We sought the pressure at which the lattice parameter a of ZnGeN2 (R3m) reaches 3.16 Å, within 0.01 Å, using PET-OMAD-S+D3(BJ) calculations in UPET. Runs can be carried out only at 0, 3, 6 and 12 GPa, with no intermediate settings.

At 12 GPa, the initial run returns 3.09 Å.

So far the value is too low. It is known that pressure usually shortens the lattice parameters, and the search therefore continues with 3 GPa, for which we obtain 3.14 Å.

According to a linear estimate from the last two runs, the target is reached at about -0.6 GPa. At 0 GPa, the closest available setting, we find 3.16 Å.

Since this is within the tolerance, the search is complete after three runs.